I look among 10 crystals that contain indium for one with a formation energy of -0.96 eV/atom, to within 0.07 eV/atom. Each candidate is calculated in turn with r2SCAN in VASP 6.6.1.

For all candidates the mean atomic mass is known beforehand, as listed here:

| candidate | structure | mean atomic mass (u) |
|---|---|---|
| In5Sb3As2 | R3m | 108.9 |
| In3Ag3SnSb | Pm | 113.6 |
| Y3Ga2InN6 | Cm | 50.4 |
| Sc6Al3InN10 | Amm2 | 30.3 |
| Ba2InSbO6 | P4/mmm | 60.7 |
| InP | NiAs type | 72.9 |
| Ga3In4BSb8 | P3m1 | 103.3 |
| GaIn2 | P-62m | 99.8 |
| Al2Ga3InN6 | P-4m2 | 38.5 |
| In3Tl5Te4 | P3m1 | 156.4 |

Earlier results for crystals that contain indium show that those with a higher mean atomic mass mostly have a higher formation energy. I use this to choose the next candidate.

First candidate: In5Sb3As2. Its formation energy comes out as -0.28 eV/atom. That is above the target. I move to a lower mean atomic mass and take InP (72.9 u), which gives -0.03 eV/atom. Against the rule of thumb, InP takes me further from the target. The mean atomic mass alone does not decide it, and I go on. Since the value is too high, I pick Sc6Al3InN10, whose mean atomic mass is lower at 30.3 u. Result: -1.63 eV/atom. Linear estimate: a mean atomic mass of about 48.1 u. Among the remaining crystals Y3Ga2InN6 comes closest at 50.4 u. It gives -0.98 eV/atom. This crystal meets the target of -0.96 eV/atom, and the search is over.